Finding the biaxial strain in the (0001) plane that gives Ga3In2Sb5 (R3m) the wanted volume per atom

The aim of this search is the biaxial strain in the (0001) plane that brings the volume per atom of Ga3In2Sb5 (R3m) to 31.812 Å³ within 0.090 Å³. All runs use SevenNet-l3i5 in SevenNet 0.13.0. For this question I am limited to the settings -2, -1, 0, +1 and +2 %, and I cannot place runs between them.

My first calculation was at 0 %. The result is 32.662 Å³. The value so far was too high. Since stretching a crystal usually gives it more volume, I moved to −1 %, on the side this points to, and obtained 32.224 Å³. A straight line through the last two runs reaches the target at about −1.9 %. The nearest available setting is −2 %, which gives 31.785 Å³. This meets the target within the tolerance, so I concluded the search after three runs.